The question is at which biaxial strain in the (001) plane the volume per atom of Al4NiRu (I4/mmm) reaches 15.859 Å³, within 0.020 Å³. I answered it with PBEsol calculations in VASP. The set of possible settings is fixed: -1.5, -1, -0.5 and 0 %.

The first run is at -1 % and gives 15.605 Å³.

So far the value is too low. The next setting follows from the fact that stretching a crystal usually gives it more volume, which points to -0.5 %. Its result is 15.728 Å³.

A straight line through the last two runs reaches the target at about +0.03 %. The nearest available setting is 0 %, which gives 15.852 Å³.

With this result inside the tolerance, the search is complete after three runs.